**Finding a crystal with a given electron affinity among films with (010) faces that contain oxygen**

We look for a crystal with an electron affinity of 2.82 eV, allowing 0.08 eV. There are 10 candidates, all films with (010) faces that contain oxygen. The calculations use HSE06@PBE in GPAW 26.7.0, one candidate at a time. The structures come from an earlier relaxation with PBE.

We already have the band gap of each candidate from earlier calculations. They are listed below.

```
candidate       crystal structure                     film  band gap (eV)
Ca2PbO4(010)                 Pbam                   14.9 Å          2.679
Li2ZrO3(010)                 C2/c                    9.1 Å          4.939
Ba2LaTaO6(010)               C2/m                    9.2 Å          3.631
Zr2SeO3(010)                    –  10 Å, Se at the surface          3.024
Ga2SiGeO7(010)                 Cm                    8.1 Å          3.542
ZrHfSO3(010)                    –   10 Å, S at the surface          3.707
Al2O3(010)                   Pnnm                    9.7 Å          4.905
PbCO3(010)                   Pnma                    7.9 Å          5.262
Mg2ZnCdO4(010)               Amm2                   16.0 Å          2.518
MgZn2CdO4(010)                 Cm                    5.1 Å          3.028
```

The rule for films with (010) faces that contain oxygen is simple. A larger band gap mostly comes with a smaller electron affinity. So band gap guides the search.

Mg2ZnCdO4(010) is calculated first. Its electron affinity is 4.52 eV. This is too high, so we need a larger band gap. ZrHfSO3(010) has 3.707 eV. Its result is 3.96 eV. That is too high. So a crystal with a larger band gap is next: Al2O3(010), with 4.905 eV. It gives 3.90 eV. Above the target. The next candidate, PbCO3(010), has a larger band gap of 5.262 eV. It gives 2.85 eV. The result for PbCO3(010) is 2.85 eV. This meets the target of 2.82 eV. The search took four runs.